We want the pressure of Na (fcc) to come to 0.4 GPa, give or take 0.1 GPa, by changing the volume per atom. Each run is a calculation with RPBE in the unnamed code. Only the following settings are available for runs: 34.765, 36.345, 37.926, 39.506, 41.088, 42.666 and 44.247 Å³.

A first calculation at 34.765 Å³ yields 1.2 GPa.

Here a smaller volume means a higher pressure. With the value so far too high, that places the next run at 36.345 Å³, and the result there is 0.7 GPa.

Drawing a straight line through the last two results, we expect the target near 37.3 Å³. We run at 37.926 Å³, the closest setting available, and obtain 0.3 GPa.

This result is close enough to the target of 0.4 GPa, and we stop here after three runs.